For LiAlO2 (P4_12_12), the aim is to find the biaxial strain in the (001) plane at which the minimum direct gap comes to 7.314 eV within 0.010 eV. Calculations with PBE0@PBE, carried out in GPAW 26.7.0, settle the matter. The crystal structures used here had been relaxed beforehand with PBEsol. The calculations, however, can be carried out only at the settings -1.6, -0.8, 0, +0.8 and +1.6 %, and the answer must therefore be sought among these values.

The search opens with a run at +1.6 %, which gives 7.081 eV. Since the first run used a boundary setting and fell short of the target, there was no choice about the direction in which to proceed. The following run, with +0.8 %, gave 7.145 eV. On a linear estimate based on the last two runs the target lies at roughly -1.31 %. Of the settings available, -1.6 % comes closest, and there the result is 7.309 eV. With this value inside the tolerance, the search comes to an end.